Using r2SCAN+rVV10 in the unnamed code, we calculate the band gap of 10 crystals of space group Fm-3m one by one until a value of 4.54 eV, within 0.20 eV, is found.

As a starting point, earlier calculations supply the formation energy of each candidate, summarised below.

| candidate | formation energy (eV/atom) |
|---|---|
| Ba2TaAsO6 | -2.752 |
| Sr2HfPbO6 | -2.785 |
| Sr2HfGeO6 | -3.157 |
| Cu7Rh | 0.006 |
| Ba2TaBiO6 | -2.821 |
| Ca2TiSnO6 | -2.922 |
| Ba2TaRuO6 | -2.819 |
| Ba2TaGaO6 | -3.095 |
| Ba2TaFeO6 | -2.993 |
| Ba2TiPbO6 | -2.742 |

For crystals of space group Fm-3m, earlier results indicate that the band gap is mostly smaller where the formation energy is higher. The choice of candidates follows this trend.

1. We begin with Sr2HfGeO6, whose band gap comes out at 5.38 eV.
2. This is too high, so the next candidate should have a higher formation energy. We take Ba2TiPbO6, with a formation energy of -2.742 eV/atom, and obtain 2.05 eV.
3. Drawing a straight line through the last two results, we expect the target near a formation energy of -3.052 eV/atom. The closest remaining candidate is Ba2TaGaO6 (-3.095 eV/atom), which yields 4.46 eV.

Since the result falls within the tolerance, the search ends with this crystal.